SnPbI4 (R-3m): adjusting the biaxial strain in the (0001) plane to reach a set density

Suppose we need SnPbI4 (R-3m) with a density of 5.51 g/cm³, within 0.01 g/cm³. Which biaxial strain in the (0001) plane achieves this? Calculations with rev-vdW-DF2 in VASP 6.6.1 will tell. Calculations are available only at the following settings: 0, +0.5, +1 and +1.5 %.

Starting at 0 %, the calculation yields 5.54 g/cm³. Recall that stretching a crystal usually lowers its density. The value so far being too high, the next run takes +1 %, and the result is 5.48 g/cm³. Drawing a straight line through the last two points gives an estimate of about +0.50 %. We run the nearest setting, +0.5 %, and get 5.51 g/cm³. With this result inside the tolerance, the search ends after three runs.